Which of 12 crystals that contain sodium has a shear modulus of 48 GPa, within 1 GPa? We calculate the shear modulus for one candidate at a time, with PET-OMAD-S in UPET.

For each candidate, earlier calculations provide the mean nearest-neighbour distance. We list these values below.

\begin{tabular}{lr}
\hline
candidate & mean nearest-neighbour distance (Å) \\
\hline
NaCl (rock salt) & 2.805 \\
Na3BiSe4 (I-43m) & 2.787 \\
Na2CdPb (F-43m) & 3.181 \\
Na8Mg3InPb4 (P-6m2) & 3.143 \\
KNaY4Cu2S8 (Amm2) & 2.543 \\
NaYO2 (R-3m) & 2.337 \\
Na3LiTe2 (Pn-3m) & 3.071 \\
Na4IF3 (Pm-3m) & 2.712 \\
NaLi3H4 (Pm-3m) & 2.130 \\
Na3ScIn2S6 (C2/m) & 2.666 \\
NaSb2 (cubic Laves) & 3.321 \\
NaLiHgTe2 (P-4m2) & 2.898 \\
\hline
\end{tabular}

The choice follows a trend from earlier results for crystals that contain sodium: a larger mean nearest-neighbour distance mostly comes with a lower shear modulus.

We start with Na8Mg3InPb4. The result is 13 GPa. Below the target. Next comes NaYO2, with a smaller mean nearest-neighbour distance of 2.337 Å. It gives 48 GPa. This is the crystal we are looking for, so the search ends.